Searching among films with (010) faces that contain nitrogen for a chosen electron affinity

Among 13 films with (010) faces that contain nitrogen, the task is to identify a crystal whose electron affinity equals 2.46 eV within 0.08 eV. Each candidate in turn is calculated with PBE0@PBE in GPAW 26.7.0. The geometries were taken from an earlier relaxation with PBEsol. For each candidate, the band gap is already known from earlier calculations. These values are listed below.

\begin{tabular}{lrrr}
\hline
candidate & crystal structure & film & band gap (eV) \\
\hline
GaInN2(010) & Cm & 6.7 Å & 2.5 \\
GaPN2O(010) & Cm & 13.2 Å & 5.2 \\
Si2N2O(010) & Cmc2\_1 & 11.0 Å & 5.4 \\
AlGa2N3(010) & Immm & 4.2 Å & 3.2 \\
MgGeN2(010) & Pna2\_1 & 16.6 Å & 4.3 \\
MgSiN2(010) & Pna2\_1 & 6.5 Å & 4.7 \\
GaAlN2(010) & Pmc2\_1 & 16.3 Å & 4.4 \\
YIn2N3(010) & Immm & 4.8 Å & 2.0 \\
SiGeN2O(010) & Cc & 5.6 Å & 4.2 \\
Al2GaIn3N6(010) & Cm & 10.0 Å & 2.5 \\
AlGaB2N4(010) & Cm & 4.2 Å & 3.5 \\
BaCSNCl(010) & P2\_1/m & 6.9 Å & 5.7 \\
Al5InN6(010) & C2/m & 13.3 Å & 2.1 \\
\hline
\end{tabular}

Earlier results suggest a useful rule for films with (010) faces that contain nitrogen: where the band gap is larger, the electron affinity is mostly smaller. The search followed this rule in choosing candidates. As a starting point, AlGaB2N4(010) is calculated, giving an electron affinity of 3.18 eV. Since the result lies above the target, the next candidate should have a larger band gap. This is MgSiN2(010), with 4.7 eV, and its calculation gives 2.03 eV. A straight line through the last two results puts the target at a band gap of about 4.3 eV. Of the remaining candidates, MgGeN2(010) comes nearest, with 4.3 eV, and it gives 2.52 eV. With this result the search is complete: this crystal is the one that was looked for, and it took three runs to find it.